To find the biaxial strain in the (001) plane that gives Nb2MoO8 (Cmm2) a band gap of 1.481 eV (within 0.010 eV), I ran VASP 6.6.1 with r2SCAN at several settings. Keep in mind that the settings are limited to 0, +1, +2 and +3 %.

First I tried 0 %. The result was 1.625 eV. My first run was at an end of the range. The value came out too high. That leaves settings on one side only, so I moved to +1 %. It gives 1.556 eV. A straight line through the two latest results hits the target near +2.1 %. The nearest setting is +2 %, and there the result was 1.484 eV. This lies within the tolerance of the target. The search took three runs.

For reference, this is the full list of runs in the order they were done.

| strain (%) | band gap (eV) |
|---|---|
| 0 | 1.625 |
| 1 | 1.556 |
| 2 | 1.484 |